The task is to find which of 8 crystals that contain silicon has a c-axis lattice thermal conductivity at 300 K of 41 W/(m K), within 6 W/(m K). The c-axis lattice thermal conductivity at 300 K is calculated for one candidate at a time with PET-OMat-S in UPET 0.3.1. The table below lists the transverse speed of sound of each candidate, taken from earlier calculations.

```
candidate,transverse speed of sound (km/s)
MgSiO3 (R3c),5.924
Si7Ge (P-4m2),4.674
Si7Sn (P-4m2),4.080
TiSiO4 (I-4m2),4.865
SiO2 (P3_221),4.179
SiC3 (P-4m2),8.593
SiC (wurtzite),7.668
SiO2 (P3_121),4.137
```

For crystals that contain silicon, earlier results indicate that the c-axis lattice thermal conductivity at 300 K is mostly higher where the transverse speed of sound is higher. This trend is used to select the next candidate.

The search begins with Si7Sn, which gives 20 W/(m K).

The result is too low. The next candidate therefore has a higher transverse speed of sound: SiO2 (P3_221), at 4.179 km/s, which gives 8 W/(m K).

Against the rule of thumb, SiO2 (P3_221) lies further from the target than the previous candidate. The transverse speed of sound is therefore not the only factor, and the search goes on. Since the value falls short of the target, the search moves to a higher transverse speed of sound and takes Si7Ge (4.674 km/s). Its result is 42 W/(m K).

This lies within the tolerance, which identifies this crystal as the one sought.